Picking one of the crystals that contain sulfur by its effective electron mass

Which of 11 crystals that contain sulfur has an effective electron mass of 0.697 mₑ, within 0.020 mₑ? The effective electron mass is calculated with GLLB-SC in GPAW, one candidate at a time. These values rest on structures relaxed earlier with PBEsol.

Here are the band gaps of all candidates, taken from earlier calculations.

\begin{tabular}{lr}
\hline
candidate & band gap (eV) \\
\hline
MgZnCd2TeS3 (P1) & 2.8 \\
Zn2Pb2Te2SeS (P3m1) & 1.4 \\
GeSeS (C2) & 2.9 \\
Mg5HgTe2Se3S (Cm) & 2.6 \\
SiSnS4 (I-4) & 3.8 \\
Cs2HgS2 (Pbam) & 4.5 \\
Mg3CdSeS3 (Pmm2) & 3.9 \\
HgPb5Te5S (Cm) & 1.3 \\
Sr4TeS3 (Pm-3m) & 4.2 \\
Cd5TeSe2S2 (Imm2) & 1.1 \\
ZrHfS4 (P-4m2) & 1.8 \\
\hline
\end{tabular}

For crystals that contain sulfur, earlier results suggest that band gap and effective electron mass rise together: a larger band gap usually means a larger effective electron mass. This is how the candidates are chosen.

The search begins with GeSeS, whose effective electron mass is 0.654 mₑ.

The value falls short, so the next choice is Mg3CdSeS3, with a larger band gap of 3.9 eV. It comes out at 0.284 mₑ.

Mg3CdSeS3 does not follow the rule of thumb: its result is further from the target. Other factors besides band gap play a part, so we go on. Since the value lies below the target, we take Cs2HgS2, whose band gap is larger at 4.5 eV. Its result is 0.699 mₑ.

The result is within the tolerance. This is the crystal we were searching for.